Among 11 films with (10-10) faces, the target is a work function of 3.75 eV to within 0.09 eV. Calculations use r2SCAN in VASP and treat one candidate at a time.

For each candidate, the mean nearest-neighbour distance is known from earlier calculations:

```
candidate      crystal structure    film  mean nearest-neighbour distance (Å)
Pt2Si(10-10)               P-62m  22.5 Å                                2.404
Pb(10-10)                    hcp  14.9 Å                                3.359
HfAl2(10-10)            P6_3/mmc   9.0 Å                                2.713
Ir(10-10)                    hcp  14.1 Å                                2.678
TaN(10-10)                 P-62m  12.0 Å                                2.084
Sr(10-10)                    hcp   7.2 Å                                4.147
Na3P(10-10)             P6_3/mmc  17.1 Å                                2.777
WB2(10-10)              P6_3/mmc   5.0 Å                                1.811
CaCdPb(10-10)              P-62m   6.7 Å                                3.067
NbW2(10-10)            CdI2 type   7.8 Å                                2.603
PtTe(10-10)            NiAs type   7.3 Å                                2.760
```

For films with (10-10) faces, earlier results indicate that the work function is mostly smaller where the mean nearest-neighbour distance is larger. The choice of candidates follows this trend.

1. Candidate 1, TaN(10-10), yields 4.58 eV.
2. Since the value is above the target, the next candidate has a larger mean nearest-neighbour distance: Ir(10-10) at 2.678 Å, giving 5.51 eV.
3. Contrary to the rule of thumb, Ir(10-10) lies further from the target than the previous candidate. The mean nearest-neighbour distance evidently does not decide the outcome alone, and the search goes on. To bring the value down, Pb(10-10) is chosen for its larger mean nearest-neighbour distance of 3.359 Å. It yields 3.77 eV.

This value matches the target of 3.75 eV within the tolerance, so the search ends with this crystal.